Among 13 crystals that contain chlorine, a crystal is sought whose minimum direct gap is 2.811 eV, to within 0.200 eV. For this purpose the minimum direct gap is calculated candidate by candidate with G0W0@PBEsol using VASP. All calculations were performed on structures that had been relaxed with PBE+D3(BJ) beforehand. The following table gives the mean atomic mass of the candidates, which is available before any calculation is made.

```
candidate,structure,mean atomic mass (u)
As2Te2ICl,P3m1,95
ZnCl2,R-3m,45
GaCuCl4,P2/m,46
Ag2ICl,P4mm,95
TiCl4,P2/c,38
BiClO,P4/nmm,87
GaAuCl4,C2/m,68
Ti2BrN2Cl,Pmm2,40
InTeCl,P6_3mc,93
Sc2Te2ICl,P3m1,85
BiTeCl,P6_3mc,124
MgCl2,R-3m,32
TiAsCl,P3m1,53
```

Among crystals that contain chlorine, earlier results indicate that the minimum direct gap is mostly smaller where the mean atomic mass is higher. The candidates are selected with this in mind.

As the first candidate, TiCl4 is taken. Its minimum direct gap comes out as 4.795 eV.

To lower the result, a crystal with a higher mean atomic mass is required, and GaAuCl4, with 68 u, is selected. It gives 2.901 eV.

Since this value lies within the tolerance, the crystal is identified as the one that was sought, two runs having been made in all.